One candidate at a time, PBEsol+D4 runs in VASP look for a crystal among 13 crystals of two elements with a density of 6.08 g/cm³, within 0.20 g/cm³. The table gives the known mean atomic mass for every candidate.

| candidate | mean atomic mass (u) |
|---|---|
| SiC (P6_3mc) | 20.0 |
| InSb3 (Cu3Au type) | 120.0 |
| SnO2 (P4_2/mnm) | 50.2 |
| ZnS (wurtzite) | 48.7 |
| CaNi2 (cubic Laves) | 52.5 |
| Al2Cu (I4/mmm) | 39.2 |
| AlNi3 (Cu3Au type) | 50.8 |
| Al2Cu (I4/mcm) | 39.2 |
| NbAs (I4_1md) | 83.9 |
| PbSe (CsCl type) | 143.1 |
| PbS (CsCl type) | 119.6 |
| SnTe (rock salt) | 123.2 |
| HfO2 (fluorite) | 70.2 |

Earlier results for crystals of two elements show that a higher mean atomic mass mostly goes with a higher density, which guides the choice.

Al2Cu (I4/mcm) comes first. Its density is 4.59 g/cm³. To go up, the next choice is HfO2, whose mean atomic mass of 70.2 u is higher. It gives 11.14 g/cm³. A straight line through the last two results puts the target at a mean atomic mass of about 46.3 u. Of those left, ZnS comes nearest (48.7 u) and gives 4.27 g/cm³. The linear estimate from the last two results is a mean atomic mass of about 54.4 u. The closest remaining candidate is CaNi2, at 52.5 u: 6.02 g/cm³. This crystal fits the target, so the search stops here.